This search looks for the biaxial strain in the (001) plane that gives Ti3WSi4 (Pmm2) a mean nearest-neighbour distance of 2.6343 Å, within 0.0010 Å. All runs use PBE in VASP. The available settings are -1, -0.5, 0, +0.5 and +1 %. No others can be run.

Starting point: 0 %. Result: 2.6274 Å.
Current value: too low. Since stretching a crystal usually moves its atoms apart, the search moves toward +0.5 %. The run at +0.5 % gives 2.6348 Å.
This lies within the tolerance. The search ends.